The density of CdPbS2 (P3m1) should come to 5.585 g/cm³, give or take 0.010 g/cm³. We vary the pressure and compute the density with r2SCAN in GPAW. The available settings are 0, 0.5, 1 and 2 GPa. No other settings can be run.

We start at 0.5 GPa. The result is 5.408 g/cm³.

The current value is too low, and pressure raises the density. We therefore try 2 GPa and get 5.584 g/cm³.

That matches 5.585 g/cm³ within the tolerance, and the search is done.